Which of the crystals that contain oxygen has the wanted band gap

The aim is to find, among 11 crystals that contain oxygen, one with a band gap of 1.915 eV, within 0.100 eV. Candidates are calculated one by one with mBJ in VASP 6.6.1. The structures used here are PBEsol relaxations. Each candidate's mean atomic mass, known beforehand, is given below.

| candidate | structure | mean atomic mass (u) |
|---|---|---|
| MgScGaO4 | R3m | 29 |
| ZrO2 | rutile | 41 |
| K2CuAuO4 | Amm2 | 50 |
| Li2HfO3 | C2/m | 40 |
| MgZnW2O8 | P2 | 49 |
| Ba2MgSO6 | Fm-3m | 43 |
| Cs2Sn2Pb2O7 | P-3 | 79 |
| TaSbO5 | P2/m | 55 |
| Sr2MgSO6 | Fm-3m | 33 |
| TaIn2SbO8 | Cm | 55 |
| Na2AlCoO4 | C2/m | 24 |

Earlier results for crystals that contain oxygen show that those with a higher mean atomic mass mostly have a smaller band gap. This guides the choice of candidate.

For Ba2MgSO6, the first candidate, the band gap comes out as 3.216 eV. The last result is too high. A higher mean atomic mass points to TaSbO5 (55 u), which gives 1.971 eV. The result lies within the tolerance, so this is the crystal being sought.